The aim here is to find the strain along [0001] under uniaxial stress for which ScInN2 (R-3m) has a mean nearest-neighbour distance of 2.2670 Å, within 0.0010 Å, using r2SCAN calculations in the unnamed code. Runs are limited to -1.5, 0, +1.5 and +3 %, and no intermediate settings are available.

At 0 %, the starting point, the result is 2.2728 Å. Physically, stretching a crystal usually moves its atoms apart. As the value so far is too high, the next run was made with −1.5 %, which yields 2.2667 Å. With this, the target of 2.2670 Å is met within the tolerance, and the search stops here. Between the runs, the value 2.2670 Å itself would correspond to roughly −1.43 %.